# Selecting one of the crystals with the wurtzite structure by its minimum direct gap

Calculations with rVV10 in Quantum ESPRESSO 7.5 are run on 8 crystals with the wurtzite structure, one after the other, until one has a minimum direct gap of 0.852 eV within 0.100 eV.

The table below lists the mean nearest-neighbour distance of each candidate from earlier calculations.

| candidate | mean nearest-neighbour distance (Å) |
|---|---|
| GaN | 1.98 |
| GaP | 2.39 |
| GeTe | 2.84 |
| SiC | 1.91 |
| ZnSe | 2.49 |
| AlAs | 2.49 |
| BN | 1.57 |
| CdSe | 2.68 |

Earlier data on crystals with the wurtzite structure show a trend. A larger mean nearest-neighbour distance mostly comes with a smaller minimum direct gap.

GaN is calculated first. The minimum direct gap is 1.539 eV. The value is above the target, so we pick a larger mean nearest-neighbour distance. GaP has 2.39 Å and gives 1.239 eV. To bring the value down, a crystal with a larger mean nearest-neighbour distance is chosen. This is ZnSe (2.49 Å), which gives 0.917 eV. This crystal matches the target. No further candidates are needed.